Objective: find the pressure at which the lattice parameter b of B4AsP2N (Amm2) reaches 6.15 Å within 0.01 Å. Each run is a PBE calculation in CP2K. Runs are available only at the following settings: 0, 4, 8 and 12 GPa.

Run 1, at 0 GPa: 6.27 Å.
As pressure usually shortens the lattice parameters, a value that is too high indicates on which side to continue. The next run uses 8 GPa and yields 6.19 Å.
A straight line through the two most recent results crosses the target at approximately 12.0 GPa. Calculated at 12 GPa: 6.15 Å.
The result agrees with the target of 6.15 Å within the tolerance. The search is complete after three runs.